Adjustment of the minimum direct gap of Hg4TeSeS2 (Cm) by thickness of a film with (010) faces

This entry records the search for the thickness of a film with (010) faces at which the minimum direct gap of Hg4TeSeS2 (Cm) reaches 0.754 eV, within 0.040 eV. Each run is a PBEsol calculation performed in Quantum ESPRESSO. Calculations are available only at the following settings: 4.3, 6.5, 8.6 and 10.8 Å.

Starting at 4.3 Å, the value obtained is 1.205 eV. At the extreme setting used first, the value was too high. This leaves only the settings on one side to be tried. The run at 6.5 Å gives 0.751 eV. The result is within the tolerance, so no further run is needed. In total, two runs were made.